Here the question is which of 9 crystals of space group P3m1 gives an elastic constant C11 of 178 GPa. A deviation of 10 GPa is allowed. The elastic constant C11 is calculated candidate by candidate, using PET-OMAD-S in UPET.

The volume per atom of every candidate is known from earlier calculations. Here they are.

| candidate | volume per atom (Å³) |
|---|---|
| CdHg3TeS3 | 27.3 |
| Zn5CdSe6 | 23.3 |
| ScAlInN3 | 10.7 |
| Y3Ga2InN6 | 15.3 |
| AlIn5Sb4As2 | 31.4 |
| WSiC2 | 11.5 |
| Si5Ge3PbC3 | 16.6 |
| MgCdS2 | 23.6 |
| TaWN | 12.6 |

Among crystals of space group P3m1, a larger volume per atom mostly goes with a lower elastic constant C11. Earlier results show this. We use it to pick the next candidate.

Si5Ge3PbC3 is calculated first. The result is 160 GPa. The value is too low. The next crystal, Y3Ga2InN6, has a smaller volume per atom: 15.3 Å³. It gives 175 GPa. The value lies within the tolerance. The crystal we wanted has been found.